Biaxial strain in the (001) plane as a control on the minimum direct gap of ZnS (zinc blende)

We search for the biaxial strain in the (001) plane that brings the minimum direct gap of ZnS (zinc blende) to 3.13 eV within 0.01 eV, using G0W0@PBE in ABINIT. We take the crystal structures as relaxed with PBEsol and do not relax them again. Runs are available at 0, +0.8, +1.6 and +2.4 % and at no other setting.

We start at 0 % and obtain 3.33 eV. The opening run at the edge of the range returns a value above the target. That leaves settings on one side only, and +0.8 % comes next, with a result of 3.26 eV. The linear estimate from the last two runs points to about +2.29 %, so we run at +2.4 %, the closest available setting. It yields 3.13 eV. This is within the tolerance, so the search ends.